**Steering the minimum direct gap of LiYO2 (P2_1/c) with the biaxial strain in the (001) plane**

The goal is to find the biaxial strain in the (001) plane at which the minimum direct gap of LiYO2 (P2_1/c) comes to 4.304 eV, give or take 0.010 eV. The tool for this is PBE, run in VASP. Runs were possible at a fixed set of values, namely -2.4, -1.2, 0, +1.2 and +2.4 %.

We start at 0 %. The result is 4.200 eV. The value is too low. One run cannot tell us the direction, so we try -1.2 % next. The result is 4.257 eV. By a linear estimate, the target lies near -2.2 %. The next run uses the closest setting, -2.4 %. It returns 4.311 eV. The value falls within the tolerance. With three runs, the search is complete.